Search over 10 crystals of two elements. Target density: 5.732 g/cm³ within 0.400 g/cm³. Each candidate is a separate PW91 calculation in GPAW 26.7.0. Each candidate's mean atomic mass is known in advance:

```
candidate,structure,mean atomic mass (u)
CaS,rock salt,36
BaTe,rock salt,132
HfCo,CsCl type,119
SiGe,I-4m2,50
Pt2Ge,P6_3/mmc,154
MgSe,rock salt,52
TaSi,I-4m2,105
SrCd,CsCl type,100
TiPd,CsCl type,77
InW,CsCl type,149
```

The search relies on earlier results for crystals of two elements. In these, the density is mostly higher where the mean atomic mass is higher. InW is calculated first. It gives 13.638 g/cm³. That is too high. Next comes a crystal with a lower mean atomic mass: MgSe, at 52 u. It gives 4.113 g/cm³. Linear estimate: mean atomic mass about 68 u. Closest left: TiPd, at 77 u. Value: 8.009 g/cm³. No crystal found. Expected mean atomic mass: between 52 u and 77 u, going by the results and the rule used to guide the search. No candidate left to try lies in that interval. Best result was MgSe, with 4.113 g/cm³.